## Which of the crystals of two elements came closest to the wanted elastic constant C11

In this example we had 13 crystals of two elements and wanted to find one with an elastic constant C11 of 334 GPa, within 10 GPa. We calculated the elastic constant C11 with WC in GPAW, one candidate at a time. We began by looking up the mean nearest-neighbour distance of each candidate, which earlier calculations had already provided. These values are collected here.

| candidate | structure | mean nearest-neighbour distance (Å) |
|---|---|---|
| VZn3 | Cu3Au type | 2.665 |
| Be2C | antifluorite | 1.877 |
| InP | wurtzite | 2.540 |
| MnFe | CsCl type | 2.412 |
| ZnIn | CsCl type | 2.975 |
| NbP | I4_1md | 2.521 |
| InP | zinc blende | 2.544 |
| LiI | rock salt | 2.961 |
| TaC | zinc blende | 2.078 |
| CdSe | zinc blende | 2.631 |
| YZn | CsCl type | 3.046 |
| Mg2C | antifluorite | 2.350 |
| SiGe | zinc blende | 2.406 |

Among crystals of two elements, a larger mean nearest-neighbour distance had mostly gone together with a lower elastic constant C11 in earlier results. This pattern helped us decide which candidate to try.

1. The first candidate was ZnIn, and its elastic constant C11 came out as 49 GPa.
2. The last value was too low, so we looked for a smaller mean nearest-neighbour distance. With 2.350 Å, Mg2C fit, and it gave 284 GPa.
3. A straight line through the last two results put the target at a mean nearest-neighbour distance of about 2.217 Å. Of the candidates left, TaC came nearest (2.078 Å), and it gave 336 GPa.

This was the crystal we had been looking for, so the search stopped here.